Calculations with PET-OMAD-S in UPET are used to locate the pressure at which the density of TiCu (P4/nmm) equals 6.851 g/cm³ to within 0.030 g/cm³. Runs are available only at 0, 3, 6 and 12 GPa.

A first calculation at 12 GPa yields 7.225 g/cm³. Because pressure raises the density, a value that is too high calls for a move toward 3 GPa. That run gives 6.841 g/cm³. The value falls inside the tolerance, and the search ends here.